This section follows a search for the pressure that gives BaTiO3 (R3m) a lattice parameter c of 6.792 Å, within 0.010 Å, the lattice parameter c being calculated with PBEsol in VASP. The search is confined to the settings 0, 4, 8 and 16 GPa, since these are the only ones at which a run can be made.

A first calculation at 0 GPa yields 6.923 Å. It is known that pressure usually shortens the lattice parameters. With the current value too high, this fixes the side on which the search must continue, and the run with 8 GPa returned 6.790 Å. The result falls within the tolerance of the target, and the search is complete after two runs. An interpolation between the runs places the point of exactly 6.792 Å at about 7.88 GPa.